Locating the biaxial strain in the (001) plane at which CaMnFeP2 (I-4m2) reaches a target density of states near the Fermi level

Search over biaxial strain in the (001) plane for CaMnFeP2 (I-4m2). Goal: density of states near the Fermi level 0.863 states/eV per atom ± 0.004 states/eV per atom. Each run uses PBE in VASP. The available settings are limited to -2, -1, 0, +1 and +2 %.

At -1 % the result is 0.880 states/eV per atom.

The result exceeds the target, but one point does not fix the direction. Second run at +1 %: 0.838 states/eV per atom.

A straight line through the last two runs reaches the target at about -0.2 %. The nearest available setting, 0 %, gives 0.862 states/eV per atom.

The target was 0.863 states/eV per atom. This result is within tolerance, and the search stops here.